Selecting films with (010) faces by their work function: a worked example

We search 10 films with (010) faces for one with a work function of 4.222 eV, within 0.070 eV. One candidate at a time is calculated with PW91 in SIESTA. Before choosing, we collect what is already known. Earlier calculations provide the mean nearest-neighbour distance for each candidate:

| candidate | crystal structure | film | mean nearest-neighbour distance (Å) |
|---|---|---|---|
| PtIrSi2(010) | P2_1/m | 3.5 Å | 2.3872 |
| Ti2TaSi2Ge(010) | – | 8 Å, Ta at the surface | 2.5218 |
| NiIrGe2(010) | P2_1/m | 3.6 Å | 2.3948 |
| RuWO4(010) | Cmmm | 13.7 Å | 1.9623 |
| Ti2Si2GeC(010) | – | 8 Å, C at the surface | 2.3534 |
| CoAuSi2(010) | Pmn2_1 | 5.5 Å | 2.3460 |
| TiSiGe(010) | – | 8 Å, Ge at the surface | 2.5321 |
| AlMo3(010) | Immm | 6.6 Å | 2.6537 |
| YPt(010) | Pnma | 4.5 Å | 2.7728 |
| TiPdSi2(010) | Pmn2_1 | 11.8 Å | 2.5205 |

Among films with (010) faces, a larger mean nearest-neighbour distance mostly goes with a smaller work function, as earlier results show. We use this to choose among the candidates.

Candidate 1 is YPt(010), with a calculated work function of 3.163 eV. Too low. Following the rule of thumb, we pick NiIrGe2(010), with a smaller mean nearest-neighbour distance of 2.3948 Å. The result is 4.670 eV. From the last two results, a straight line points to a mean nearest-neighbour distance near 2.5072 Å. TiPdSi2(010) is nearest among those left, with 2.5205 Å, and gives 4.593 eV. To lower the result, we choose a larger mean nearest-neighbour distance. The candidate AlMo3(010) (2.6537 Å) gives 4.511 eV. The search ends here without a match. From the results so far and the rule that guided the search, the wanted crystal should have a mean nearest-neighbour distance between 2.6537 Å and 2.7728 Å. None of the untried candidates falls in that range. The closest result was that of AlMo3(010), at 4.511 eV.